**Tuning HfN (rock salt) to a set volume per atom through the biaxial strain in the (001) plane**

Target: a volume per atom of 12.024 Å³ for HfN (rock salt), within 0.050 Å³. The biaxial strain in the (001) plane is varied. Runs use r2SCAN in VASP 6.6.1. Runs are available only at -3, -1.5, 0, +1.5 and +3 %.

First run: −3 %, giving 10.926 Å³. Current value: too low. It is known that stretching a crystal usually gives it more volume. That points to −1.5 %, which gives 11.200 Å³. By a straight line through the last two results, the target lies near +3.0 %. So the next run is at +3 %. It gives 12.023 Å³. This meets the target. At +3 % the value is 12.023 Å³. The search took three runs.